# Which biaxial strain in the (001) plane gives TbAs (rock salt) the wanted density

Problem: at which biaxial strain in the (001) plane does the density of TbAs (rock salt) reach 7.97 g/cm³, within 0.02 g/cm³? I answer this with SevenNet-0 calculations in SevenNet. Only the following settings can be computed: -2.25, -1.5, -0.75 and 0 %.

The first run, at -0.75 %, gives 7.82 g/cm³. With the value too low, I use the fact that stretching a crystal usually lowers its density and pick -1.5 % next. This gives 7.91 g/cm³. A linear estimate from the last two runs puts the target at about -2.00 %. I use the nearest setting, -2.25 %, and obtain 8.00 g/cm³. Since -2.25 % and -1.5 % are adjacent settings whose results straddle the target of 7.97 g/cm³, and both fall outside the tolerance, no setting succeeds. I report -2.25 % as the closest, with 8.00 g/cm³, and an interpolated estimate of about -2.00 %.

I collect all of these runs in the following table, in the order in which I made them.

```
strain (%),density (g/cm³)
-0.75,7.82
-1.5,7.91
-2.25,8.00
```